Determination of the pressure at which TiMo4 (R-3m) attains a specified volume per atom

At which pressure does the volume per atom of TiMo4 (R-3m) come to 16.115 Å³, to within 0.020 Å³? This is answered here by PET-OMat-S calculations using UPET. The available settings are restricted to 0, 2, 4 and 6 GPa.

A first calculation is made at 0 GPa, with the result 16.283 Å³.

A value that is too high has been obtained up to this point. Given that pressure lowers the volume per atom, the next run is made at 4 GPa. The result is 15.966 Å³.

The last two runs, joined by a straight line, put the target at roughly 2.1 GPa. The run is made at 2 GPa, the nearest available setting, and gives 16.121 Å³.

Agreement with the target within the tolerance is reached, and the search is closed, three runs having been made.